To find the biaxial strain in the (001) plane at which Hf3TiO8 (Immm) had a band gap of 2.377 eV, within 0.008 eV, a series of PBE calculations was run in CP2K 2026.2. Before these calculations, the structures had been relaxed using PBEsol. Runs could be performed only at 0, +0.75, +1.5 and +2.25 %.

At 0 %, the first run gave 2.529 eV. At the outermost setting the value was too high. This left the settings on one side only, and of these +1.5 % was taken next. It gave 2.427 eV.

Drawing a straight line through the last two results placed the target near +2.24 %. The closest setting available was +2.25 %, and it gave 2.372 eV. The result lay within the tolerance of the target, so the search for 2.377 eV was complete after three runs.